Selecting a crystal by its minimum direct gap from among crystals of space group R-3c

Which of 9 crystals of space group R-3c has a minimum direct gap of 1.9 eV, within 0.2 eV? The minimum direct gap is calculated for one candidate at a time, with LAK in VASP. Structural relaxation was carried out beforehand, with PBE.

The following table gives the known mean atomic mass of every candidate.

| candidate | mean atomic mass (u) |
|---|---|
| Al2O3 | 20.4 |
| Rh2S3 | 60.4 |
| NiCO3 | 23.7 |
| YGaO3 | 41.3 |
| CoCO3 | 23.8 |
| MnCO3 | 23.0 |
| Cs6Cl4O | 86.8 |
| Ga2O3 | 37.5 |
| YAlO3 | 32.8 |

For crystals of space group R-3c, earlier results indicate that a higher mean atomic mass mostly goes with a smaller minimum direct gap, and the choice of candidates is guided by this. The first candidate is YGaO3, and its minimum direct gap comes out as 4.8 eV. This is too high, so a crystal with a higher mean atomic mass is chosen next: Cs6Cl4O, with a mean atomic mass of 86.8 u. It gives 2.0 eV. This crystal is therefore the one that was sought, and the search ends here.